### Tuning the minimum direct gap of ZrO2 (P2_1/c) through the biaxial strain in the (001) plane

To find the biaxial strain in the (001) plane at which ZrO2 (P2_1/c) attains a minimum direct gap of 3.727 eV, within 0.009 eV, we performed a series of BLYP calculations with VASP 6.6.1. All calculations were performed on structures that had previously been relaxed with PBEsol. Since runs are possible only at -2, -1, 0, +1 and +2 %, the answer is restricted to these values.

Starting at 0 %, we obtain 3.758 eV. Being too high, this result called for a second run to establish the direction of change. At -1 %, we obtain 3.793 eV. Drawing a straight line through the last two points suggests that the target is reached at roughly +0.9 %. At the nearest available setting, +1 %, the calculation yields 3.723 eV. This is close enough to the target of 3.727 eV to fall within the tolerance, which ended the search.

The table below lists all of the runs described above in the order in which they were performed.

\begin{tabular}{lr}
\hline
strain (\%) & minimum direct gap (eV) \\
\hline
0 & 3.758 \\
-1 & 3.793 \\
1 & 3.723 \\
\hline
\end{tabular}